Runs with r2SCAN in GPAW are used to find the pressure that brings the density of Pt2Si (I4/mmm) to 15.204 g/cm³, within 0.020 g/cm³. The choice is limited to 0, 2.5, 5 and 7.5 GPa, since runs are possible only there.

Starting at 0 GPa, the value is 14.887 g/cm³. 5 GPa comes next and gives 15.213 g/cm³. It was chosen because the value so far is too low and pressure raises the density. That lies close enough to the target of 15.204 g/cm³, and the search stops here.